The question is which of 10 crystals that contain phosphorus has a maximum zone-centre phonon frequency without LO shift of 433.4 cm⁻¹, within 20.0 cm⁻¹. The maximum zone-centre phonon frequency without LO shift is calculated for one candidate at a time with PET-MAD-S 1.6 in UPET.

From earlier calculations, the following values of bulk modulus are available for the candidates:

```
candidate         bulk modulus (GPa)
Ga3As2P (P3m1)                  67.4
AlB3SbP3 (Amm2)                118.4
Ga4In4As3P5 (P1)                66.3
Hg4PTe2Br (Pmm2)                30.8
AlB2Sb3P6 (P31m)                43.2
InBSbP (Pmm2)                   67.2
In3SbP2 (P3m1)                  55.6
Al4PN3 (P3m1)                  153.1
Al7AsP6 (Cm)                    78.0
GaB3P4 (Cm)                    138.7
```

Earlier results for crystals that contain phosphorus show that those with a higher bulk modulus mostly have a higher maximum zone-centre phonon frequency without LO shift. This was used to guide the choice of candidates.

The first candidate is In3SbP2, for which 319.8 cm⁻¹ is obtained. The value lies below the target, and a candidate with a higher bulk modulus is taken: Al7AsP6 (78.0 GPa), which gives 442.9 cm⁻¹. The target of 433.4 cm⁻¹ is met within the tolerance, so this crystal is the one that was looked for.